**Selection of a crystal with a given bulk modulus from a set of crystals of space group P2_1/m that contain platinum**

Which of 12 crystals of space group P2_1/m that contain platinum has a bulk modulus of 133.76 GPa, to within 3.00 GPa, is determined by calculating one candidate after another with MACE-MPA-0 in MACE.

The candidates are listed below together with their volume per atom, taken from earlier calculations.

```json
[
  {"candidate": "CoPtSiGe", "volume per atom (Å³)": 14.22},
  {"candidate": "ZrHfPtP", "volume per atom (Å³)": 17.93},
  {"candidate": "Hf2NiPtSi2", "volume per atom (Å³)": 15.56},
  {"candidate": "La2AlPt4Si2Ge", "volume per atom (Å³)": 19.22},
  {"candidate": "Zr2NiPt", "volume per atom (Å³)": 18.21},
  {"candidate": "Ni3PtGe4", "volume per atom (Å³)": 14.59},
  {"candidate": "Ti2NiPtSi2", "volume per atom (Å³)": 14.17},
  {"candidate": "Co2PdPt", "volume per atom (Å³)": 13.53},
  {"candidate": "Pt2SiGe", "volume per atom (Å³)": 15.95},
  {"candidate": "Nb2NiPtSi2", "volume per atom (Å³)": 14.45},
  {"candidate": "Zr2NiPtSi2", "volume per atom (Å³)": 15.89},
  {"candidate": "PtIrSi2", "volume per atom (Å³)": 14.87}
]
```

Among crystals of space group P2_1/m that contain platinum, earlier results indicate that the bulk modulus is mostly lower where the volume per atom is larger. This trend was used in selecting candidates.

The calculation for Ti2NiPtSi2, chosen as the first candidate, gives 179.22 GPa. As the value exceeds the target, a candidate with a larger volume per atom is chosen, namely Pt2SiGe (15.95 Å³), which yields 171.08 GPa. With the result above the target, ZrHfPtP is selected next for its larger volume per atom of 17.93 Å³. This yields 154.62 GPa. A crystal with a larger volume per atom is required because the result lies above the target. La2AlPt4Si2Ge, with a volume per atom of 19.22 Å³, is calculated next and gives 113.05 GPa. Based on a straight line through the last two values, the target lies at a volume per atom of approximately 18.58 Å³. The closest candidate not yet calculated is Zr2NiPt, at 18.21 Å³, and its result is 134.02 GPa. This is within the tolerance of the target, 133.76 GPa, and this crystal is therefore identified as the one sought. The search ended after five runs.